**On the pressure required for a given minimum direct gap of B2PN (Amm2)**

This section seeks the pressure that brings the minimum direct gap of B2PN (Amm2) to 1.286 eV within 0.010 eV, using a series of GFN1-xTB calculations in tblite. The set of settings at which calculations were possible is limited to 0, 1, 2 and 3 GPa.

The starting point is 0 GPa, for which the calculation returns 1.355 eV. A value that is too high at an extreme setting leaves only one direction open. Accordingly, 1 GPa was examined next, and it gave 1.283 eV. This meets the target: at 1 GPa, the value is 1.283 eV. An interpolation between the runs places the exact value of 1.286 eV at approximately 0.96 GPa.